Tuning the phonon-limited hole mobility at 300 K of GaN (wurtzite) by biaxial strain in the (0001) plane

This study addressed the biaxial strain in the (0001) plane required for a phonon-limited hole mobility at 300 K of 71.90 cm²/(V s) in GaN (wurtzite), within 0.70 cm²/(V s). The phonon-limited hole mobility at 300 K was calculated with PBEsol using Quantum ESPRESSO. Mobilities combine HSE06 bands (VASP) with GGA electron–phonon couplings (Quantum ESPRESSO). Only the settings -2.25, -1.5, -0.75 and 0 % were available for the calculations.

The first run, at 0 %, gave 59.89 cm²/(V s). Since the opening run at an outermost setting fell short of the target, the search continued on the one remaining side, with -0.75 %, which yielded 68.32 cm²/(V s). Since the last change was in the correct direction but too small, we continued to -1.5 % and obtained 72.31 cm²/(V s). The result was accordingly accepted as matching the target of 71.90 cm²/(V s), and the search was stopped.